Exercise: which of 8 crystals that contain arsenic has a minimum direct gap of 1.771 eV, within 0.080 eV? The minimum direct gap is calculated with TASK in GPAW, one candidate at a time. Before these calculations, the structures had been relaxed with HSE06.

The mean atomic mass of each candidate is already known. It is listed below.

\begin{tabular}{lrr}
\hline
candidate & structure & mean atomic mass (u) \\
\hline
LiAsSe2 & R3m & 59.95 \\
AlInAs2 & P3m1 & 72.91 \\
Ba2TaAsO6 & Fm-3m & 62.65 \\
NaAsSe2 & R3m & 63.96 \\
LuScAs2O8 & I-4m2 & 41.48 \\
KMg4As2P & P4/mmm & 39.64 \\
ZnSnAs2 & I-42d & 83.48 \\
AgAsSe2 & R3m & 85.18 \\
\hline
\end{tabular}

Among crystals that contain arsenic, a higher mean atomic mass mostly goes with a smaller minimum direct gap. This is known from earlier results, and it guides our choice.

1. Start with AgAsSe2. Its minimum direct gap is 1.053 eV.
2. This is too low. So we pick a crystal with a lower mean atomic mass: AlInAs2, with 72.91 u. It gives 1.808 eV.

This is the crystal sought. We found it after two runs.